For ZnO (wurtzite), the strain along [11-20] under uniaxial stress is sought at which a uniaxial stress of 1.049 GPa is obtained, with a tolerance of 0.200 GPa. All runs were carried out with PBE in VASP. The settings accessible to the calculations are restricted to -2, -1, +1 and +2 %.

The first calculation, at +2 %, gives 2.312 GPa.

Because more stretching needs more tensile stress, and the current value is too high, the search was moved to +1 %. There, 1.173 GPa was obtained.

This result meets the target within the tolerance. The search was accordingly concluded, two runs having been made in all.